### How the minimum direct gap of ZnHgS2 (P3m1) depends on shear strain between [1-100] and [11-20]: status of the search

My target is a minimum direct gap of 0.23 eV for ZnHgS2 (P3m1), with a tolerance of 0.01 eV. I vary the shear strain between [1-100] and [11-20] and calculate each setting with PBEsol in GPAW 26.7.0. For this question I am limited to the settings 0, +2.25, +4.5 and +6.75 %, and I cannot place runs between them.

My first calculation was at 0 %. The result is 0.26 eV. Since the first value, taken at one end of the available settings, was too high, the remaining candidates all lie on a single side. Next comes +4.5 %, and it gives 0.20 eV. The linear estimate from the last two runs is about +2.2 %. At +2.25 %, the nearest setting I can use, the result is 0.23 eV. This meets the target within the tolerance, so I concluded the search after three runs.